MgCdS2 (P3m1): setting the minimum direct gap through the choice of thickness of a film with (11-20) faces

To find the thickness of a film with (11-20) faces at which MgCdS2 (P3m1) has a minimum direct gap of 2.848 eV (within 0.010 eV), I ran a series of r2SCAN+rVV10 calculations in the unnamed code. The available settings are limited to 6.1, 8.1, 10.2 and 12.2 Å, so the answer has to be taken from among these.

At 12.2 Å, the calculation gives 2.786 eV. With the first run at the end of the available range giving a value that is too low, all remaining settings lie on one side of it. Of these, 8.1 Å is tried next and gives 2.976 eV. Between 8.1 Å and 12.2 Å the target is crossed, so I chose 10.2 Å within that interval. The result was 2.842 eV. This meets the target within the tolerance. The search is complete after three runs.